**Worked example: which of the crystals of three elements has the wanted median optical transition energy**

The task is to find, among 11 crystals of three elements, a crystal with a median optical transition energy of 6.0 eV, within 0.2 eV. The median optical transition energy is computed for one candidate after another, using TASK in VASP. Before these calculations, all structures had been relaxed with HSE06. Before starting, we collect the band gap of each candidate. These results come from earlier calculations and appear in the table below.

| candidate | structure | band gap (eV) |
|---|---|---|
| Al2TeS2 | I4_1md | 3.82 |
| Ba2SnO4 | I4/mmm | 4.29 |
| BeGeP2 | I-42d | 1.36 |
| MgSiO3 | R-3 | 8.87 |
| MgGeP2 | I-42d | 2.21 |
| Mg5HgO6 | P-6m2 | 0.69 |
| Ca2GeO4 | I4/mmm | 4.98 |
| Mg3BN3 | P4/mmm | 1.55 |
| Ga2TeS2 | I4_1md | 3.13 |
| LaAlO3 | cubic perovskite | 4.86 |
| SiC2N4 | Pn-3m | 5.58 |

Among crystals of three elements, a larger band gap mostly goes with a higher median optical transition energy. This is known from earlier results. It helps us choose the next candidate.

1. A first calculation for LaAlO3 yields a median optical transition energy of 10.8 eV.
2. The result exceeds the target. The next candidate should have a smaller band gap. We take BeGeP2, whose band gap is 1.36 eV, and obtain 5.6 eV.
3. From the last two points, a straight line predicts a band gap of roughly 1.63 eV. The nearest remaining crystal is Mg3BN3, with 1.55 eV. It yields 9.2 eV.

The results so far, together with the rule that guided the search, place the wanted crystal at a band gap between 1.36 eV and 1.55 eV. None of the untried candidates has a band gap in that range. The closest result was that of BeGeP2, at 5.6 eV. The search therefore ends here without a match.